### Mean nearest-neighbour distance of AlGa2In3P6 (P31m) as a function of biaxial strain in the (0001) plane

The biaxial strain in the (0001) plane required for AlGa2In3P6 (P31m) to have a mean nearest-neighbour distance of 2.452 Å, within a tolerance of 0.002 Å, is found through a series of PET-OMat-S calculations in UPET 0.3.1. Calculations are available only at the settings -2, -1, 0, +1 and +2 %.

The search begins at -1 %, where the result is 2.423 Å. It is known that stretching a crystal usually moves its atoms apart. As the result so far is too low, the search moves to 0 %, where the value is 2.432 Å. Following a straight line through the two latest results leads to about +2.2 %. The nearest setting, +2 %, produces 2.451 Å. This is within the tolerance, and the search ends after three runs.